At which share of Hg replaced by Cd does the volume per atom of HgTe (zinc blende) come to 33.702 Å³, within 0.010 Å³? This is determined below with Stillinger-Weber in LAMMPS. The settings considered here are restricted to 0, 25, 50, 75 and 100 %.

A first calculation at 25 % gives 33.760 Å³. The result exceeds the target. A second run, at 75 %, is needed to establish the direction, and it gives 33.911 Å³.

A straight line through the last two runs reaches the target at about 6 %. The nearest available setting, 0 %, gives 33.698 Å³. This lies within the tolerance, and the search was concluded after three runs.